## Determination of the thickness of a film with (100) faces at which ZrTiSi2 (Pmn2_1) reaches a specified work function

This entry records the search for the thickness of a film with (100) faces at which the work function of ZrTiSi2 (Pmn2_1) reaches 3.657 eV, within 0.010 eV. Each run is an r2SCAN+SOC calculation performed in the unnamed plane-wave code. The structural parameters on which these values rest were obtained in an earlier relaxation with PBEsol. Calculations are available only at the following settings: 3.7, 5.5, 7.4 and 9.2 Å.

A first calculation at 3.7 Å returns 4.049 eV. At the extreme setting used first, the value was too high. This leaves only the settings on one side to be tried. The run at 7.4 Å gives 3.694 eV. The direction of the last step was correct, but its size was too small. Continuing in the same direction, the run at 9.2 Å gives 3.657 eV. This lies within the tolerance around the target of 3.657 eV, and the search ends after three runs.